## Searching crystals of space group P3m1 for a target effective electron mass

We calculate the effective electron mass of 13 crystals of space group P3m1 one after another, with WC in FLEUR, until one lands within 0.030 mₑ of 0.580 mₑ. Structure relaxation precedes these calculations and uses PBEsol.

Earlier calculations supply the minimum direct gaps listed here for all candidates.

```
candidate   minimum direct gap (eV)
La2YScO6                        3.3
AlGaInP3                        1.0
ScGaInN3                        1.7
Al3Sb2As                        0.4
Ga2BP3                          0.9
SiSnC2                          2.0
La2YAlO6                        2.9
ScAl3N4                         3.0
Ca2AsCl                         1.7
AlBP2                           1.2
MgZn2O3                         1.2
Zn2Cd2SeS3                      0.7
MgZn3Se2S2                      1.7
```

The choice follows a trend seen in earlier results for crystals of space group P3m1. Those with a larger minimum direct gap mostly have a larger effective electron mass. For Al3Sb2As, the first candidate, the calculation gives 0.093 mₑ. The value is too low. Next comes ScGaInN3, with a larger minimum direct gap of 1.7 eV, and it gives 0.366 mₑ. A straight line through the last two results puts the target at a minimum direct gap of about 2.7 eV. Of the remaining candidates, La2YAlO6 comes closest (2.9 eV) and gives 0.599 mₑ. The result matches the target of 0.580 mₑ within the tolerance. This is the crystal the search looks for.